We want a crystal with an ionisation energy of 5.828 eV, give or take 0.100 eV, from a set of 12 films with (11-20) faces that contain oxygen. Each candidate gets its own SCAN calculation in VASP 6.6.1. The crystal structures were relaxed beforehand with PBE.

Here is the band gap of each candidate, from earlier calculations.

| candidate | crystal structure | film | band gap (eV) |
|---|---|---|---|
| MgAlGaO4(11-20) | R3m | 6.3 Å | 2.95 |
| KBiO3(11-20) | R-3c | 6.0 Å | 0.38 |
| LaLu2AlO6(11-20) | – | 8 Å, Al at the surface | 4.18 |
| LaLu2YO6(11-20) | – | 8 Å, Y at the surface | 3.13 |
| LaCuSO(11-20) | P-6m2 | 8.0 Å | 2.03 |
| LaLu2ScO6(11-20) | – | 8 Å, Sc at the surface | 3.16 |
| Mg2ZnCdO4(11-20) | P3m1 | 8.4 Å | 1.79 |
| RhAgO2(11-20) | R-3m | 6.2 Å | 0.42 |
| LaLuO3(11-20) | – | 8 Å, La at the surface | 3.31 |
| KBrO3(11-20) | R3m | 6.0 Å | 5.08 |
| YAlO3(11-20) | R-3c | 10.6 Å | 4.55 |
| Cs6IClO2(11-20) | P-6m2 | 8.1 Å | 1.77 |

Earlier results for films with (11-20) faces that contain oxygen show that those with a larger band gap mostly have a higher ionisation energy. We use this to choose the next candidate. We start with RhAgO2(11-20) and get 4.707 eV. That is below the target. A crystal with a larger band gap should help, so Cs6IClO2(11-20) (1.77 eV) is next, giving 2.485 eV. Against the rule of thumb, Cs6IClO2(11-20) ends up further from the target. The band gap is not the only thing that matters here. Since the result is too low, we turn to KBrO3(11-20), which has a larger band gap (5.08 eV). It gives 7.122 eV. By a linear estimate, the target needs a band gap of about 4.16 eV. Among the remaining crystals, LaLu2AlO6(11-20) is closest at 4.18 eV. Its result is 7.051 eV. The last result sits above the target. Next comes MgAlGaO4(11-20), with its smaller band gap of 2.95 eV, and it gives 6.457 eV. The linear estimate is a band gap of about 1.65 eV. Mg2ZnCdO4(11-20), whose band gap is 1.79 eV, comes nearest and gives 5.872 eV. Found it after six runs. The search ends.